## Adjusting the pressure to set the mean nearest-neighbour distance of Al2BN3 (P6_3mc)

We determine, through calculations with PBEsol in VASP, the pressure at which the mean nearest-neighbour distance of Al2BN3 (P6_3mc) equals 1.6959 Å within 0.0010 Å. Because the runs could be performed only at 0, 4, 8 and 12 GPa, the search for the wanted value is restricted to these settings.

The first run, at 8 GPa, gives 1.7035 Å.

The value so far was too high. Because pressure usually brings the atoms closer together, the next run used 12 GPa, which gave 1.6960 Å. The value is therefore acceptable, and the search concludes after two runs in total.